The search looks among 10 crystals that contain sulfur for one with a density of 5.7 g/cm³, within 0.2 g/cm³. Candidates are calculated one by one with PBE+D3(BJ) in GPAW. Known values of the mean atomic mass for all candidates are given below.

```
candidate,structure,mean atomic mass (u)
ZrHf3Se3S5,Pm,85.3
TiW3Se5S3,P3m1,90.9
Li2Ga2Se3S,P3m1,52.8
ScNbSe2S2,C2/m,60.0
W2Mo2TeSe4S3,Pm,91.6
PtIrTe2S2,Cm,117.8
TaW3Se6S2,Pm,105.9
SeS,P2,55.5
In6Te4Se3S2,Cm,100.0
Hf3TiS8,P2/m,70.0
```

Earlier data on crystals that contain sulfur show that the density is mostly higher where the mean atomic mass is higher. This holds for crystals that contain sulfur and directs the search.

Li2Ga2Se3S comes first and gives a density of 4.6 g/cm³. This is too low, so a crystal with a higher mean atomic mass is next: ScNbSe2S2, at 60.0 u. It gives 4.5 g/cm³. With ScNbSe2S2, the result moves the wrong way despite the rule of thumb, so the mean atomic mass does not explain everything. The search proceeds. With the value too low, the next candidate is ZrHf3Se3S5, with a higher mean atomic mass (85.3 u). It yields 6.2 g/cm³. Too high, so the search moves to a lower mean atomic mass. Hf3TiS8, with 70.0 u, gives 5.6 g/cm³. This crystal meets the target of 5.7 g/cm³, so the search stops here.